# Finding the pressure at which MnGa (P4/mmm) reaches a given lattice parameter c

The target is a lattice parameter c of 3.588 Å for MnGa (P4/mmm), within 0.005 Å, and the setting to find is the pressure. The runs used PBE in Quantum ESPRESSO. Runs are possible only at 0, 3, 6 and 9 GPa.

Run one, at 0 GPa: 3.657 Å. The value so far is too high. Since pressure usually shortens the lattice parameters, the next run was 6 GPa, which gave 3.590 Å. The result is within the tolerance. The search is finished after two runs.